The task was to find the pressure at which the band gap of AgPbBrO (P4/nmm) reached 1.42 eV, within 0.03 eV. This was answered with calculations using mTASK in VASP 6.6.1. The calculations started from crystal structures that had been relaxed with r2SCAN+rVV10. Runs could be carried out only at 0, 1, 2, 3 and 4 GPa.

At 0 GPa, the first calculation gave 1.33 eV. The first result, obtained at the end of the available range, was too low. Only one direction was left to search, and 2 GPa was tried next. It gave 1.61 eV. The last two runs, joined by a straight line, pointed to about 0.6 GPa. The next run was therefore made at 1 GPa, the nearest available setting, and gave 1.43 eV. The value fell within the tolerance around the target of 1.42 eV, which ended the search.